This page records a search for the biaxial strain in the (001) plane at which the volume per atom of ScHf2Nb (Pmm2) comes to 21.6 Å³, with a tolerance of 0.1 Å³. All runs use PBE in VASP. Any answer must be taken from the settings that can actually be run, which are -3, -2, -1 and 0 %.

The search begins with a run at −2 %, giving 21.1 Å³.

The value so far is too low. Since stretching a crystal usually gives it more volume, the next run moves to −1 %, which gives 21.4 Å³.

A linear estimate from the last two runs gives about −0.3 %. The nearest setting we can use is 0 %, and it yields 21.6 Å³.

The result lies within the tolerance, which ends the search after three runs.